## Locating a given formation energy among crystals that contain gallium

This record addresses the following question: which of 8 crystals that contain gallium has a formation energy of −1.0087 eV/atom, within 0.0700 eV/atom? The formation energy is calculated for one candidate at a time with PBEsol in VASP 6.6.1. For reference, the mean nearest-neighbour distances of the candidates, taken from earlier calculations, are as follows.

| candidate | structure | mean nearest-neighbour distance (Å) |
|---|---|---|
| Nb5Ga2W | P-4m2 | 2.5851 |
| AlGa7Sb3As5 | Cm | 2.4873 |
| Ga5InN6 | P3m1 | 1.9562 |
| Ga3InO6 | R3 | 1.9559 |
| AlGaIn3P5 | Imm2 | 2.4436 |
| Ba3TaGa3Si2O14 | P321 | 1.8622 |
| Zn3Ga2Hg3 | Amm2 | 2.7417 |
| AlGa2In2Sb5 | C222_1 | 2.6964 |

Among crystals that contain gallium, a larger mean nearest-neighbour distance has mostly gone with a higher formation energy in earlier results, and the search uses this as a guide.

The first candidate is AlGaIn3P5, with a formation energy of −0.2987 eV/atom. As the result exceeds the target, the next candidate should have a smaller mean nearest-neighbour distance. Ga5InN6, with 1.9562 Å, yields −0.4838 eV/atom. To bring the result down, a crystal with a smaller mean nearest-neighbour distance is chosen, namely Ba3TaGa3Si2O14 at 1.8622 Å, and it yields −2.7428 eV/atom. On a straight line through the last two points, the target corresponds to a mean nearest-neighbour distance of approximately 1.9344 Å. The nearest remaining crystal, Ga3InO6 (1.9559 Å), gives −1.8621 eV/atom. The search ended without a match. Taken together, the results so far and the search rule place the wanted crystal at a mean nearest-neighbour distance between 1.9559 Å and 1.9562 Å, but none of the untried candidates falls in that range. The closest result was that of Ga5InN6, at −0.4838 eV/atom.